## Protocol: the pressure needed for a target minimum direct gap of InSb (zinc blende)

I want to find the pressure at which InSb (zinc blende) has a minimum direct gap of 0.373 eV, within 0.020 eV. For this, I run TASK calculations in GPAW. For the structures, I used those obtained earlier by relaxation with r2SCAN. My calculations are restricted to the settings 0, 1, 2 and 3 GPa, so I cannot evaluate any value in between.

At 3 GPa, the first calculation yields 0.752 eV. 1 GPa is my second choice: the first run sat at one end of the available settings and returned a value that was too high, so the remaining options all lie on one side. The run with 1 GPa gives 0.508 eV.

Drawing a straight line through the last two runs puts the target at roughly −0.1 GPa. I take 0 GPa, the nearest available, and get 0.362 eV. That meets the target of 0.373 eV within the tolerance, and the search ends after three runs.